For K3IO (Pm-3m), we search for the pressure that gives a density of 3.48 g/cm³ within 0.03 g/cm³, calculating each setting with r2SCAN in GPAW 26.7.0. Keep in mind that calculations are available only at 0, 2, 4 and 6 GPa, so the answer has to be one of these settings.

Starting at 0 GPa, we find 2.91 g/cm³.

So far the result is too low. Recall that pressure raises the density. Following that, we try 4 GPa next and obtain 3.33 g/cm³.

Fitting a straight line to the last two results suggests 5.4 GPa. Rounding to the nearest available setting, we run 6 GPa and get 3.48 g/cm³.

That is close enough to the target of 3.48 g/cm³, and the search ends after three runs.